This section locates the biaxial strain in the (001) plane at which the calculated density of In5As4P (I-4) equals 5.166 g/cm³, within 0.010 g/cm³. All runs use SevenNet-0 in SevenNet 0.13.0. Calculations are available only at -2, -1, 0, +1 and +2 %.

We start at +2 % and obtain 5.116 g/cm³. +1 % is chosen next because the value is too low and stretching a crystal usually lowers its density. This run gives 5.160 g/cm³. This lies within the tolerance, and the search ends after two runs.